For GeSn (Pmna), the biaxial strain in the (001) plane is sought at which the mean nearest-neighbour distance equals 2.5822 Å within a tolerance of 0.0006 Å. The mean nearest-neighbour distance is calculated with rSCAN using VASP 6.6.1. Calculations are available only at -0.5, 0, +0.5 and +1 %.

Starting at -0.5 %, the calculation gives 2.5698 Å. Stretching a crystal usually moves its atoms apart, as is known. As the value so far is too low, the search continues with 0 %, which produces 2.5739 Å. The last two results, joined by a straight line, point to about +1.01 %. The nearest available setting is used, at +1 %, and gives 2.5825 Å. With this result inside the tolerance, the search is complete after three runs.